## On the biaxial strain in the (110) plane at which LiAg (CsCl type) attains a prescribed Drude plasma energy

For LiAg (CsCl type), the aim is a Drude plasma energy of 7.586 eV, within 0.008 eV, and the quantity to be varied is the biaxial strain in the (110) plane. The calculations were carried out at the PBEsol level in the unnamed code. Calculations are, however, available only at -1, 0, +1 and +2 %, so the answer must be drawn from these settings alone.

Starting at -1 %, one obtains 7.747 eV. 0 % is taken next, because the first run, made at the outermost setting, returned a value that was too high and so left only one direction open. The value at 0 % is 7.721 eV. Continuing in the same direction to +2 %, one obtains 7.590 eV. As this is within the tolerance of the target, the search is complete, having required three runs in all.